Screening of crystals of four elements by effective electron mass

Among 11 crystals of four elements, a crystal with an effective electron mass within 0.02 mₑ of 0.53 mₑ is sought. Each candidate is calculated in turn with RPBE, using GPAW.

The minimum direct gap of each candidate, known from earlier calculations, is listed below.

```
candidate	minimum direct gap (eV)
MgPbTeSe (P3m1)	2.014
Al2InSbAs2 (I-4m2)	0.515
Zn3TeSeS (P3m1)	0.412
LaAl2BiO6 (Fm-3m)	2.094
LaLuAl2O6 (Fm-3m)	3.312
LaScAl2O6 (Fm-3m)	1.736
LuYGaN3 (Imm2)	1.290
Al2InSbP2 (I-4m2)	0.900
Ba2TiSnO6 (Fm-3m)	2.574
AlGaIn2O6 (P-6m2)	1.778
AlGa2As2P (Imm2)	0.969
```

The choice is guided by earlier results for crystals of four elements, in which a larger minimum direct gap mostly coincides with a larger effective electron mass.

A first calculation for LaAl2BiO6 gives 0.26 mₑ. This lies below the target. With its larger minimum direct gap of 3.312 eV, LaLuAl2O6 is calculated next and gives 0.53 mₑ. This crystal meets the target of 0.53 mₑ within the tolerance, and the search stops.